## Tuning the maximum zone-centre phonon frequency without LO shift of CdSiAs2 (I-42d) by biaxial strain in the (001) plane

At which biaxial strain in the (001) plane does the maximum zone-centre phonon frequency without LO shift of CdSiAs2 (I-42d) reach 357 cm⁻¹, within 1 cm⁻¹? This was determined by PBE calculations in VASP 6.6.1. Results can be obtained at 0, +1.5, +3 and +4.5 %, but not at intermediate or further settings.

Starting at 0 %, the calculation returns 368 cm⁻¹. The value from the first run, taken at an end of the range, was too high. Since the search cannot go further in that direction, it proceeds to +3 %, where the value is 361 cm⁻¹. According to a straight line through the last two values, the target should be met at roughly +4.7 %. The run at +4.5 %, the nearest setting available, gives 357 cm⁻¹. The tolerance is satisfied with this run, which concludes the search after three runs.